Out of 13 crystals that contain chromium, the aim was to find one with a minimum direct gap of 2.02 eV, allowing 0.09 eV. Candidates were calculated one after another with PBEsol in VASP. Earlier calculations had given the mean nearest-neighbour distance for every candidate. These values are collected in the following table.

```
candidate          mean nearest-neighbour distance (Å)
Li4CrMoO8 (Amm2)                                  1.78
CrCdO4 (I4_1/amd)                                 1.75
CrSi2 (P6_422)                                    2.45
SrCrO4 (P2_1/c)                                   1.80
Mg2CrSO8 (Amm2)                                   1.64
CrIn6O12 (R-3)                                    1.98
CrW2TeO12 (Imm2)                                  1.81
CrPbO4 (Pnma)                                     1.78
CrF3 (R-3c)                                       1.90
CrPbO4 (P2_1/c)                                   1.79
ScCrO3 (R3c)                                      1.98
NaLiCrO4 (Cmcm)                                   1.80
SrCrO4 (I4_1/amd)                                 1.79
```

The choice was guided by earlier results for crystals that contain chromium: among them, a larger mean nearest-neighbour distance mostly came with a smaller minimum direct gap.

The search started with CrPbO4 (Pnma). Its minimum direct gap was 1.90 eV. The value lay below the target, so the search moved to a smaller mean nearest-neighbour distance. For CrCdO4, with 1.75 Å, the calculation gave 2.08 eV. With the value inside the tolerance around the target of 2.02 eV, this crystal was the answer, found after two runs.